Search over number of layers for a chosen band gap in PtSeS (P-3m1)

Question: at which number of layers does the band gap of PtSeS (P-3m1) reach 0.624 eV, within 0.030 eV? Answered by calculations with r2SCAN+D3(BJ) in VASP. The calculations can be done at 1, 2, 3 and 4 layers and at no other settings.

Initial setting 1 layer. Result: 1.777 eV. The starting setting was the end of the available range, and its value was too high. The search can move in one direction only. Next: 2 layers, giving 1.182 eV.

Same direction, further: run at 3 layers, giving 0.619 eV. That meets the target 0.624 eV within tolerance. Search stopped after three runs.